For Ti10Ga6C (P-31m), the share of Ti replaced by Ta was sought at which the distance to the site's neighbours equals 2.6933 Å, within 0.0007 Å. The answer was obtained from r2SCAN calculations in the unnamed code. Calculations are restricted to the settings 0, 3.33, 5 and 10 %, and no others can be run.

The search was started at 10 %, where 2.6967 Å was obtained.
Since the first run already used an extreme setting and its value came out too high, the search could only continue in one direction. The next run was made at 3.33 %, which gave 2.6928 Å.
The tolerance is met by this value, so the search was concluded.